Calculations with LDA, performed in VASP 6.6.1 for one candidate at a time, are used to find which of 13 crystals of four elements has a maximum zone-centre phonon frequency without LO shift of 381.84 cm⁻¹ to within 20.00 cm⁻¹. For each candidate, the bulk modulus is available from earlier calculations. The values are as follows.

<table>
<tr><th>candidate</th><th>structure</th><th>bulk modulus (GPa)</th></tr>
<tr><td>CaCdSi2O6</td><td>C2/c</td><td>116.08</td></tr>
<tr><td>Mg2SiSnN4</td><td>I-4</td><td>161.42</td></tr>
<tr><td>AlTlAsP</td><td>Pmm2</td><td>67.71</td></tr>
<tr><td>Mg2GaAgTe4</td><td>I-42m</td><td>45.49</td></tr>
<tr><td>Al3SbAsP</td><td>P3m1</td><td>70.35</td></tr>
<tr><td>MgZrInIr</td><td>F-43m</td><td>151.49</td></tr>
<tr><td>YAlIn2N4</td><td>P2/m</td><td>183.21</td></tr>
<tr><td>CsPbBr2Cl</td><td>P4/mmm</td><td>26.83</td></tr>
<tr><td>AlBAsN</td><td>R3m</td><td>159.33</td></tr>
<tr><td>CrWMo2N4</td><td>P-3m1</td><td>406.37</td></tr>
<tr><td>NaTaSeS</td><td>P-6m2</td><td>83.70</td></tr>
<tr><td>BaCaCl2F2</td><td>P4mm</td><td>62.87</td></tr>
<tr><td>NaVSeS</td><td>P-6m2</td><td>79.85</td></tr>
</table>

Earlier results for crystals of four elements show that those with a higher bulk modulus mostly have a higher maximum zone-centre phonon frequency without LO shift. This guides the choice of candidates. For YAlIn2N4, the first candidate, the maximum zone-centre phonon frequency without LO shift comes out as 649.06 cm⁻¹. As the result exceeds the target, the next candidate should have a lower bulk modulus. NaTaSeS, at 83.70 GPa, is chosen and yields 386.80 cm⁻¹. This result matches the target within the tolerance, so the crystal is the one being looked for. The search required two runs.